Target: a surface energy of 0.77 J/m² ± 0.10 J/m². Candidates: 14 films with (10-10) faces. Method: PBEsol, the unnamed code, one candidate per run.

For each candidate, the mean nearest-neighbour distance is already available from previous calculations, as follows.

```
candidate          crystal structure    film  mean nearest-neighbour distance (Å)
ThAlRh(10-10)                  P-62m   6.1 Å                               2.6743
Sc2InN3(10-10)                 P-3m1  14.0 Å                               2.1420
In6SbAs2P3(10-10)               P31m  12.8 Å                               2.5662
TaVC2(10-10)                    R-3m   4.4 Å                               2.0150
Mg2SnS3(10-10)                 P-3m1   9.8 Å                               2.4827
Ta6Nb(10-10)                     R-3  10.6 Å                               2.7475
Zr2NbC2N(10-10)                P-3m1   5.6 Å                               2.0959
PbSnS2(10-10)                   R-3m   4.8 Å                               2.6116
Ta2NbN3(10-10)                 P-62c   4.5 Å                               2.0016
Ni6Ge2P(10-10)                 P-62m   5.3 Å                               2.2618
ZrN(10-10)                 NiAs type  11.0 Å                               2.2340
GeSn2C(10-10)                 P6_3mc  13.5 Å                               2.3065
K2HfSb2S6(10-10)                 P-3  17.6 Å                               2.6077
Mo2C(10-10)                    P-31m  13.5 Å                               2.0661
```

Among films with (10-10) faces, earlier calculations indicate that a larger mean nearest-neighbour distance usually goes with a lower surface energy, and the search is guided accordingly.

The search starts with Mo2C(10-10), which gives 3.42 J/m². Since the value lies above the target, In6SbAs2P3(10-10) is chosen for its larger mean nearest-neighbour distance of 2.5662 Å. Its result is 0.50 J/m². The last two results, taken on a straight line, point to a mean nearest-neighbour distance of about 2.5200 Å. The next candidate is therefore Mg2SnS3(10-10) (2.4827 Å), giving 0.78 J/m². This crystal meets the target of 0.77 J/m², which concludes the search after three runs.